How we picked a crystal by its minimum direct gap from crystals that contain calcium

Among 11 crystals that contain calcium, we looked for a crystal whose minimum direct gap came to 1.604 eV, to within 0.200 eV, running PBE in GPAW for one candidate at a time.

From earlier calculations we already had the volume per atom of each candidate, listed below.

```
candidate             volume per atom (Å³)
BaCaZr2O6 (Pmm2)                    14.753
CaTi2PbO6 (Amm2)                    13.277
Ca2Si (antifluorite)                30.748
Ca2TiSiO6 (P4/mmm)                  10.587
SrCaTi2O6 (Cmcm)                    11.867
CaTiO3 (R-3)                        12.449
CsCa4AsO3 (P-6m2)                   25.867
Ca3MgF8 (Cmmm)                      13.066
Ca2NF (P-3m1)                       16.046
RbCa4AsO3 (P-6m2)                   25.084
CaMgF4 (Cmmm)                       13.813
```

For crystals that contain calcium, earlier results suggested that when the volume per atom was larger, the minimum direct gap was mostly smaller. That steered the choice.

First up was BaCaZr2O6. Its minimum direct gap was 3.603 eV.

To bring the value down, the next pick had a larger volume per atom. It was RbCa4AsO3, whose volume per atom was 25.084 Å³, and the result was 1.733 eV.

That matched 1.604 eV, which made this the crystal we had been after.